The pressure is sought at which YSc2Al3O9 (Cmmm) has a lattice parameter c of 3.653 Å within 0.002 Å. Each run is a PBE calculation in GPAW. The accessible settings are limited to 0, 2, 4 and 6 GPa.

A first run at 0 GPa yields 3.676 Å.

With the value too high and given that pressure usually shortens the lattice parameters, the next run uses 4 GPa. It gives 3.654 Å. This meets the target within the tolerance, and no further runs are needed.